Calculations with HSE06@PBE in GPAW serve to find the biaxial strain in the (001) plane that brings the band gap of AlBN2 (Pm) to 2.70 eV, to within 0.02 eV. All structures were first relaxed with rev-vdW-DF2 and then used for these calculations. Calculations are available only at -1.2, 0, +1.2 and +2.4 %, so the answer must be chosen from these settings.

At +1.2 %, the starting point, the result is 2.80 eV.

This is too high, and one run does not show which way to go, so a second run follows at +2.4 %. It gives 2.91 eV.

A straight line through the last two runs reaches the target near +0.1 %. The nearest available setting, 0 %, gives 2.69 eV.

With this result inside the tolerance, the search stops.

The table below lists all runs described above, in the order in which they were performed.

| strain (%) | band gap (eV) |
|---|---|
| 1.2 | 2.80 |
| 2.4 | 2.91 |
| 0 | 2.69 |